Locating the pressure that yields a desired volume per atom for AlGaCu6 (Pmm2)

This section locates the pressure at which the calculated volume per atom of AlGaCu6 (Pmm2) equals 12.205 Å³, within 0.050 Å³. All runs use PBE in SIESTA. Runs can be carried out only at 0, 5, 10 and 15 GPa, with no intermediate settings.

The first run, at 15 GPa, gives 11.531 Å³.

5 GPa is chosen next because the value is too low and pressure lowers the volume per atom. This run gives 12.184 Å³.

No further adjustment is required, as this result meets the tolerance.